### Locating a prescribed volume per atom among crystals of space group P-1

The task is to identify, among 13 crystals of space group P-1, one with a volume per atom of 14.5 Å³ within 0.5 Å³. Calculations with MACE-MPA-0+D3(BJ) in MACE 0.3.16 are carried out for one candidate at a time.

Each candidate's mean atomic mass, known beforehand, is given in the following table.

| candidate | mean atomic mass (u) |
|---|---|
| TeSe3O12 | 35 |
| Te3SeO12 | 41 |
| La4Sc3InO12 | 50 |
| In2Ge4O11 | 41 |
| Re3S4Cl | 90 |
| Ba2Sr2ZrHf3O12 | 63 |
| Al2Si4O11 | 20 |
| CaAl2Ga2O7 | 29 |
| Mg2ZnCdCl8 | 42 |
| Sb4Te3Se3 | 111 |
| In8SiGeO16 | 49 |
| Cu4P2O9 | 31 |
| HgSbS3 | 84 |

Within crystals of space group P-1, earlier results suggest that the volume per atom is mostly larger where the mean atomic mass is higher. The candidates are chosen with this in mind.

The first candidate is TeSe3O12, whose volume per atom comes out as 10.9 Å³.

Since the value falls short of the target, the next candidate was chosen with a higher mean atomic mass. This is La4Sc3InO12, at 50 u, and the result was 13.5 Å³.

The result lies below the target. Accordingly, Ba2Sr2ZrHf3O12 was selected, whose mean atomic mass of 63 u is higher. Its calculation yielded 14.3 Å³.

The result matches the target of 14.5 Å³, so this is the crystal that was looked for.